The biaxial strain in the (010) plane is to be found at which TiMoN2O2 (C2/m) has a strain normal to the plane of −0.57 %, within 0.06 %. Calculations are done with PBE in SIESTA. The available settings are limited to -1, -0.5, +0.5 and +1 %.

The search begins at +0.5 %, which gives −0.28 %.

The value so far is too high. Since a crystal that is stretched in a plane usually gets thinner across it, +1 % was run next. It gave −0.55 %. The target is reached within the tolerance, and the search is stopped.